Among 8 crystals that contain sodium, one with a band gap of 4.355 eV is sought. The tolerance is 0.200 eV. Candidates are calculated one after the other with PBE+D3 in GPAW 26.7.0. The structures used here come from an earlier relaxation with PBEsol. The mean atomic mass of every candidate is already known. It is listed below.

| candidate | mean atomic mass (u) |
|---|---|
| BaNaCeAsO6 (F-43m) | 47 |
| NaCd (Pmmn) | 68 |
| NaBr (rock salt) | 51 |
| NaLiZn3Te4 (P-43m) | 82 |
| Na5Br2Cl3 (C2/m) | 38 |
| NaInS2 (Pna2_1) | 50 |
| NaIn (Pmmn) | 69 |
| Na2Zn3Te4 (P-43m) | 84 |

Among crystals that contain sodium, a higher mean atomic mass mostly goes with a smaller band gap. Earlier results show this. The choice of candidate follows from it.

A first calculation for Na2Zn3Te4 gives 1.045 eV. That is too low. The next candidate has a lower mean atomic mass. It is NaBr, with a mean atomic mass of 51 u. It gives 4.224 eV. This is the crystal sought. The search is complete.